The goal is to find, among 12 crystals of space group R3m that contain phosphorus, one with an estimated Vickers hardness of 4.20 GPa ± 0.10 GPa. Each candidate is calculated with SevenNet-l3i5 in SevenNet.

Previous calculations provide the bulk modulus of every candidate, as listed below.

| candidate | bulk modulus (GPa) |
|---|---|
| AlIn4P5 | 63 |
| In7As3P4 | 53 |
| In5As4P | 50 |
| Ga2In3AsP4 | 60 |
| GaIn3Sb2P2 | 42 |
| Al5AsP4 | 83 |
| B5As4P | 130 |
| Ga6InSb5P2 | 43 |
| Ga2In2Sb3P | 36 |
| Al2AsP | 77 |
| In5SbAs3P | 45 |
| AlGa4AsP4 | 71 |

Among crystals of space group R3m that contain phosphorus, a higher bulk modulus has mostly gone with a higher estimated Vickers hardness in earlier results. The search uses this to pick candidates.

1. Starting with AlGa4AsP4, we obtain an estimated Vickers hardness of 5.69 GPa.
2. The result is above the target. We move to a lower bulk modulus and try In5As4P (50 GPa), which gives 3.52 GPa.
3. A straight line through the last two results puts the target at a bulk modulus of about 57 GPa. Of the remaining candidates, Ga2In3AsP4 comes nearest (60 GPa) and gives 5.35 GPa.
4. A linear estimate from the last two results points to a bulk modulus near 54 GPa. The closest remaining candidate is In7As3P4, at 53 GPa, with a result of 4.15 GPa.

The search therefore ends here, with this crystal as the one sought.